Goal: find the biaxial strain in the (001) plane at which Ba4Ti5PbO15 (P4/mmm) has a band gap of 1.678 eV within 0.008 eV, using PBE calculations in VASP. Sampling is restricted to 0, +0.75, +1.5 and +2.25 %, with nothing in between.

With 0 % as the starting point, the value is 1.726 eV. Too high: that was the outcome of the first run, made at the end of the available range. With the search now confined to one side, +0.75 % is tried next and gives 1.699 eV.

By a linear estimate, the target lies at about +1.33 %. Running at the nearest setting, +1.5 %, yields 1.660 eV. The search ends without a match. Results for +0.75 % and +1.5 %, which are neighbours among the available settings, lie on either side of 1.678 eV, yet both fall outside the tolerance. The nearer one is +1.5 %, with 1.660 eV. Linear interpolation puts the target at roughly +1.15 %.